The aim is to find which of 12 point defects in crystals that contain sulfur has a change in volume per atom of 1.3 % within 0.2 %. Calculations with PBE+D3(BJ) in the unnamed plane-wave code treat the candidates one after the other. We list the distance to the site's neighbours of all candidates, taken from earlier calculations, in the table below.

\begin{tabular}{lrrr}
\hline
candidate & crystal structure & defect & mean distance to neighbours (Å) \\
\hline
NbMoS4 & P-6m2 & 6.25\% N, +3\% biaxial strain in the (0001) plane & 2.031 \\
PdS2 & Pbca & Cu-doped, cell of 24 atoms & 2.352 \\
TaMoSe2S2 & P-6m2 & As-doped, cell of 24 atoms & 2.598 \\
W4Te3S5 & Cm & Ta-doped, cell of 24 atoms & 2.502 \\
NbW2Se2S4 & Cm & 16.7\% Al & 2.497 \\
TiSnSeS3 & P3m1 & Sb-doped, +1.6\% biaxial strain in the (0001) plane, cell of 24 atoms & 2.939 \\
TaW2MoS8 & Pmm2 & 12.5\% Nb & 2.452 \\
TiSnSe3S & Pm & 12.5\% Sc & 2.659 \\
TaWSe3S & P3m1 & Cl-doped, cell of 24 atoms & 2.566 \\
PtSnSeS3 & P3m1 & I-doped, −0.8\% biaxial strain in the (0001) plane, cell of 24 atoms & 3.008 \\
ReMoSe2S2 & Cm & P-doped, cell of 24 atoms & 2.438 \\
GaIn3Se3S & P3m1 & N-doped, −3\% biaxial strain in the (0001) plane, cell of 32 atoms & 2.127 \\
\hline
\end{tabular}

The choice follows a trend from earlier results: among point defects in crystals that contain sulfur, a larger distance to the site's neighbours mostly comes with a larger change in volume per atom.

The first candidate is Cl-doped TaWSe3S, whose change in volume per atom comes out at 0.4 %.

A larger distance to the site's neighbours should raise the result, so we calculate As-doped TaMoSe2S2, with 2.598 Å, and find 0.1 %.

With As-doped TaMoSe2S2, the value moves the wrong way, which shows that factors besides the distance to the site's neighbours matter. We proceed with further candidates. To bring the value up, we move to TiSnSe3S with 12.5% Sc, which has a larger distance to the site's neighbours (2.659 Å). Its result is -0.1 %.

Contrary to the rule of thumb, TiSnSe3S with 12.5% Sc takes the value further from the target. The distance to the site's neighbours evidently does not decide the outcome alone, and the search goes on. Since the result is too low, the next candidate has a larger distance to the site's neighbours. Sb-doped TiSnSeS3 (2.939 Å) gives 1.4 %.

With this result inside the tolerance, the search identifies this crystal and concludes after four runs.